We wish to identify which of 10 crystals of space group Pmm2 comes within 0.300 g/cm³ of a density of 4.717 g/cm³. Each candidate is calculated separately in the unnamed plane-wave code with r2SCAN.

For every candidate the mean atomic mass is already known, as listed in the following table.

```
candidate       mean atomic mass (u)
AlGa3Sb3P                       79.1
TiNb3N4                         47.8
MgZr2PbS6                       60.6
Ta2WMoP4                        95.7
Zn3Ni3Ge2                       64.7
W2SiC                          101.9
ZrHf5Ni3Pt3Ge6                 121.2
NbV5CoRh                        63.7
ZnHgSeS                         94.3
MgZn2O3                         33.8
```

Within crystals of space group Pmm2, earlier results show that the density is mostly higher when the mean atomic mass is higher. This observation guides the choice that follows.

We begin with Zn3Ni3Ge2. Its density comes out as 8.464 g/cm³. The result lies above the target. We therefore turn to MgZn2O3, which has a lower mean atomic mass of 33.8 u, and obtain 4.763 g/cm³. The value of 4.763 g/cm³ for MgZn2O3 lies within the tolerance, so no further candidates need to be calculated. The search took two runs.